We want to find the pressure at which the lattice parameter a of Si (diamond) reaches 5.469 Å, within 0.004 Å. To answer this, we run calculations with MACE-MPA-0 in MACE. Only the settings 0, 1, 2 and 4 GPa are open to us for calculations.

We start at 2 GPa and obtain 5.427 Å. The current value is too low, and pressure usually shortens the lattice parameters. The next setting is therefore 1 GPa. It returns 5.447 Å.

The last two runs suggest, by a straight line, that the target lies at about -0.1 GPa. We therefore run at 0 GPa, the closest available choice, and get 5.467 Å. This meets the target of 5.469 Å within the tolerance, and the search finishes after three runs.

Here are all the runs described above, listed from first to last:

\begin{tabular}{lr}
\hline
pressure (GPa) & a (Å) \\
\hline
2 & 5.427 \\
1 & 5.447 \\
0 & 5.467 \\
\hline
\end{tabular}